The question is at which biaxial strain in its plane the mean nearest-neighbour distance of PtO2 (single layer) reaches 2.0140 Å, within 0.0010 Å. This is answered by calculations with PBEsol in Quantum ESPRESSO. Only a fixed set of settings can be used for the runs, namely -1.6, -0.8, 0, +0.8 and +1.6 %.

The first run, at 0 %, gives 2.0235 Å. The value so far is too high. Since stretching a crystal usually moves its atoms apart, the next run uses −1.6 %, which gives 2.0137 Å. The result is close enough to the target of 2.0140 Å, and two runs were needed in total. An interpolation between the calculated points places exactly 2.0140 Å at roughly −1.551 %.